Here we search 13 crystals that contain tellurium for a transverse speed of sound of 1.362 km/s within 0.040 km/s. We run PET-MAD-S 1.6+D3(BJ) calculations in UPET 0.3.1, one candidate after the other.

We do know one thing in advance: the mean atomic mass of each candidate, listed below.

```
candidate         structure  mean atomic mass (u)
AgInTe2               I-42d                 119.5
Al2Ag2TeSe3              C2                  79.3
Cd2Cu3AgGe2Te8           C2                 105.6
CdTe                 P6_222                 120.0
CdTe            zinc blende                 120.0
Mg2ZnCdTe4            P-4m2                  92.1
Mg3Te2S               I-4m2                  60.0
CdTe               wurtzite                 120.0
BaLiTeF              P4/nmm                  72.7
GeSnTe3S                 P1                 101.0
Sb4TeSe5                 Cm                 100.9
Ga3CuAsPTe2      I2_12_12_1                  79.2
Zn2Cd4TeS5               C2                  72.4
```

Among crystals that contain tellurium, a higher mean atomic mass has mostly gone with a lower transverse speed of sound in earlier results. This tells us where to look first.

We start with Cd2Cu3AgGe2Te8. Its transverse speed of sound is 1.722 km/s.

Since we are above the target, we move to a higher mean atomic mass. The candidate is CdTe (zinc blende) (120.0 u), and it gives 1.359 km/s.

This result agrees with 1.362 km/s within the tolerance, and the search ends with this crystal after two runs.